## Search over biaxial strain in the (001) plane for a target in-plane stress in TiW (CsCl type)

At which biaxial strain in the (001) plane does the in-plane stress of TiW (CsCl type) come to -0.5 GPa, within 0.1 GPa? Calculations with PET-OMAD-S in UPET are used to answer this. The available settings were limited to -1, -0.5, +0.5 and +1 %.

The first run, at +0.5 %, gives 0.6 GPa. With the value too high, the choice of the next setting follows from the fact that more stretching needs more tensile stress. It is -1 %, with a result of -1.2 GPa. A straight line through the last two runs reaches the target at about -0.42 %. The nearest available setting is -0.5 %, which gives -0.6 GPa. That result lies close enough to -0.5 GPa, so no further run is needed.